For ZrBeSi (P6_3/mmc), I searched for the biaxial strain in the (11-20) plane that brings the mean nearest-neighbour distance to 2.3283 Å ± 0.0030 Å. All runs used LDA in VASP. The available settings are limited to -3, -2, -1 and 0 %, and I have no runs at any other value.

I started at 0 % and obtained 2.3459 Å. At this point the result is too high. I know that stretching a crystal usually moves its atoms apart, so the next setting to try is -2 %. It gave 2.3065 Å. From a straight line through the last two runs I expected the target near -0.9 %. The run at -1 %, the nearest setting, gave 2.3269 Å. The result lies within the tolerance of the target, so no further runs are needed.